## Formation energy across crystals of space group Amm2

We look for a crystal among 10 crystals of space group Amm2 with a formation energy of −0.52 eV/atom. A deviation of up to 0.06 eV/atom is accepted. Each candidate is calculated separately with MACE at the MACE-MPA-0 level.

We already have mean nearest-neighbour distances for all candidates from earlier calculations. They are listed below.

| candidate | mean nearest-neighbour distance (Å) |
|---|---|
| Co2Cu3AgSn2 | 2.619 |
| InSb3Se2O4 | 2.379 |
| Pd3PtRu2Si3 | 2.433 |
| TaNbW | 2.801 |
| LaNiC2 | 1.879 |
| Ta6CN5 | 2.068 |
| ZnCdSi4O10 | 1.752 |
| Ta5Nb3N8 | 2.208 |
| Hf3Ti3Al2Pt | 2.737 |
| SrRu2PbO6 | 2.130 |

Among crystals of space group Amm2, a larger mean nearest-neighbour distance mostly goes with a higher formation energy. This comes from earlier results. It helps us pick the next candidate.

1. For SrRu2PbO6, the first candidate, we get −1.49 eV/atom.
2. The result is below the target. The next candidate should have a larger mean nearest-neighbour distance. We take Co2Cu3AgSn2, whose mean nearest-neighbour distance is 2.619 Å, and get 0.12 eV/atom.
3. From a linear estimate, the target sits at a mean nearest-neighbour distance of about 2.425 Å. Pd3PtRu2Si3 (2.433 Å) is the closest candidate left. We get −0.55 eV/atom.

This crystal matches the target within the tolerance. The search is done.